### Which thickness of a film with (11-20) faces gives ZnS (P6_3mc) the wanted electron affinity

We searched for the thickness of a film with (11-20) faces that gave ZnS (P6_3mc) an electron affinity of 3.166 eV, within 0.030 eV. The calculations used LDA in CP2K 2026.2. A prior relaxation with PBEsol supplied the crystal structures. Runs were possible only at 3.8, 5.7, 7.6 and 9.5 Å.

We started at 9.5 Å. The result was 3.687 eV. The first run sat at the edge of the available settings, and its value came out too high. That left one side to search. 5.7 Å came next and gave 3.582 eV.

We had moved the right way, though not enough. A run at 3.8 Å gave 3.162 eV. That fell within the tolerance. No further run was needed.